Question: at which thickness of a film with (10-10) faces does the band gap of BP (wurtzite) reach 1.0 eV, within 0.1 eV? Calculations with LDA in CP2K are used to answer it. The crystal structures were relaxed beforehand with PBE. For this search, runs are limited to 5.5, 8.3, 11.1 and 13.8 Å.

A first calculation at 13.8 Å gives 0.5 eV. The first run used the outermost setting and gave a value that is too low. Only settings on one side remain, so the next run uses 11.1 Å. It gives 0.6 eV.

Continuing in the same direction, the next run is at 8.3 Å. It gives 0.7 eV. The last step moved the value in the right direction but not far enough. The next run goes further, to 5.5 Å, and gives 1.0 eV. The result matches 1.0 eV within the tolerance. The search ends here.